**Finding the biaxial strain in its plane that gives GeSe (single layer) the wanted minimum direct gap**

At which biaxial strain in its plane does the minimum direct gap of GeSe (single layer) reach 1.08 eV, within 0.02 eV? We answer this with calculations using LDA in VASP. One practical point before we go on: calculations can be done only at -1.5, 0, +1.5 and +3 %.

The calculation at 0 % comes first and gives 0.83 eV. The result is too low, but a single run does not show which way to move. A second run at +1.5 % gives 0.95 eV. With a straight line through the two latest results, we expect the target near +3.1 %. The nearest setting we have is +3 %, and there we get 1.07 eV. We have hit the target of 1.08 eV closely enough, so no more runs are needed. In total the search took three runs.